Using WC in SIESTA, I searched 10 films that contain aluminium for an ionisation energy of 6.00 eV, within 0.02 eV, one calculation at a time. All structures were first relaxed with PBE, and the calculations start from those. For each candidate, the band gap is known from earlier calculations. Here are the values.

| candidate | crystal structure | film | band gap (eV) |
|---|---|---|---|
| AlBSbAs(11-20) | R3m | 3.9 Å | 1.2 |
| LaAlO3(100) | I4/mcm | 5.4 Å | 3.7 |
| AlInCdO4(11-20) | R3m | 5.0 Å | 0.8 |
| GaAlAs2(11-20) | R3m | 6.1 Å | 0.3 |
| GaAlP2(11-20) | R3m | 11.7 Å | 1.1 |
| AlP(110) | zinc blende | 9.7 Å | 0.9 |
| Al2Ga2AsP3(010) | Cm | 5.9 Å | 1.1 |
| BaAl2Si2(010) | Pnma | 4.3 Å | 0.4 |
| AlGaO3(0001) | R-3 | 4.5 Å | 2.8 |
| AlGa2N3(11-20) | P3m1 | 8.0 Å | 1.6 |

Among films that contain aluminium, earlier results suggest that a larger band gap mostly goes with a higher ionisation energy. That gave me a way to choose. The first candidate is AlBSbAs(11-20), and its ionisation energy comes out as 5.11 eV. The value is too low, so the next candidate has a larger band gap: AlGa2N3(11-20), at 1.6 eV, giving 5.55 eV. That is too low, so next comes a crystal with a larger band gap: AlGaO3(0001), with 2.8 eV. It gives 6.01 eV. With this, the search is over: this crystal is the one I was after.